## Solution sheet: density of crystals that contain zirconium

We look for a crystal with a density of 5.41 g/cm³, allowing 0.20 g/cm³. There are 9 candidates, all crystals that contain zirconium. The calculations use r2SCAN in VASP, one candidate at a time.

The candidates and their known mean atomic mass are listed here.

```
candidate,structure,mean atomic mass (u)
ZrNiSn,half-Heusler,90
ZrHg3,Cu3Au type,173
Zr6CN3,R3,60
CaZrO3,Imma,36
Zr2HfTiO8,P2,45
ZrTiPb2O6,Imm2,65
Zr2NiPtSi4,Cmc2_1,69
Zr2TaWSi4,Pm,82
ZrNbF6,Fm-3m,37
```

The rule for crystals that contain zirconium is simple. A higher mean atomic mass mostly comes with a higher density. So mean atomic mass guides the search.

We begin with ZrTiPb2O6 and get 7.97 g/cm³.

The value is too high. A lower mean atomic mass should help, so we try CaZrO3 (36 u). It gives 4.53 g/cm³.

A linear estimate from the last two results gives a mean atomic mass of about 43 u. The closest remaining candidate is Zr2HfTiO8 (45 u). Its result is 5.50 g/cm³.

This crystal matches the target. The search ends.